Out of 10 crystals of space group P6/mmm, the goal is one with an elastic constant C44 of 216.0 GPa, within 9.0 GPa. Candidates are calculated one after another with PBE in GPAW 26.7.0. From earlier calculations we already know the formation energy of each candidate:

\begin{tabular}{lr}
\hline
candidate & formation energy (eV/atom) \\
\hline
ZnBe5 & 0.131 \\
TiB2 & -1.056 \\
YGa2 & -0.648 \\
WO3 & -2.124 \\
Li2Ag & -0.179 \\
ZrBe5 & -0.249 \\
Ag2Hg & 0.094 \\
Li2La & 0.110 \\
BaSi2 & -0.330 \\
HfBe5 & -0.230 \\
\hline
\end{tabular}

A rule of thumb from earlier work on crystals of space group P6/mmm: where the formation energy is higher, the elastic constant C44 is mostly lower. This guides the choice here.

The calculation for Li2La, the first candidate, gives 11.8 GPa. To bring the value up, the next candidate needs a lower formation energy. That is TiB2, with −1.056 eV/atom, which gives 258.6 GPa. Fitting a straight line to the last two results gives a formation energy of about −0.855 eV/atom. The remaining candidate closest to that is YGa2 (−0.648 eV/atom), and it comes out at 53.7 GPa. The search stops here with nothing found. Based on the runs so far and the rule used to pick candidates, the formation energy of the crystal we are looking for has to be between −1.056 eV/atom and −0.648 eV/atom. Of the candidates not yet tried, none lands inside that window. For reference, the best we saw was 258.6 GPa for TiB2.